**Finding the pressure at which KLiSe (P4/nmm) reaches a target lattice parameter a**

The lattice parameter a of KLiSe (P4/nmm) is to be brought to 4.2980 Å, within 0.0090 Å. The required pressure is found by runs with PET-OMat-S+D3(BJ), done in UPET 0.3.1. Available settings: 0, 1.5, 3 and 4.5 GPa. No other settings can be run.

First, 4.5 GPa is tried. It gives 4.2526 Å. 3 GPa is chosen next. The reason is that the current value is too low and pressure usually shortens the lattice parameters. The run at 3 GPa gives 4.3031 Å. The tolerance is met, so no further runs are needed.